**Ionisation energy among films that contain germanium**

Among 10 films that contain germanium, which one has an ionisation energy of 7.639 eV, within 0.100 eV? Calculations with PBEsol in GPAW 26.7.0 with local orbitals check one candidate at a time.

The table below gives the band gap for each candidate. The values come from earlier calculations.

<table>
<tr><th>candidate</th><th>crystal structure</th><th>film</th><th>band gap (eV)</th></tr>
<tr><td>Si2Ge3C(11-20)</td><td>P3m1</td><td>3.7 Å</td><td>0.43</td></tr>
<tr><td>SiGeO4(010)</td><td>Pc</td><td>14.1 Å</td><td>3.11</td></tr>
<tr><td>GeSnTe2(010)</td><td>Cm</td><td>4.3 Å</td><td>0.60</td></tr>
<tr><td>GeS(11-20)</td><td>R3m</td><td>16.9 Å</td><td>0.60</td></tr>
<tr><td>Ge2BiSbTe5(010)</td><td>Cm</td><td>12.1 Å</td><td>0.52</td></tr>
<tr><td>SiGeSn(100)</td><td>Imm2</td><td>4.1 Å, H-capped</td><td>1.89</td></tr>
<tr><td>GeTe(11-20)</td><td>R3m</td><td>6.2 Å</td><td>0.55</td></tr>
<tr><td>ZrGeO4(100)</td><td>C2/m</td><td>5.6 Å</td><td>3.31</td></tr>
<tr><td>Zn2GeSn2O8(100)</td><td>C2/m</td><td>10.4 Å</td><td>1.90</td></tr>
<tr><td>Ge3Sn(11-20)</td><td>P3m1</td><td>8.3 Å, H-capped</td><td>1.20</td></tr>
</table>

The rule for films that contain germanium is simple. A larger band gap mostly comes with a higher ionisation energy. So band gap guides the search.

First candidate: Zn2GeSn2O8(100). Result: 7.371 eV.

That is too low. So a crystal with a larger band gap is next: SiGeO4(010), with 3.11 eV. It gives 7.704 eV.

This is the crystal we were looking for.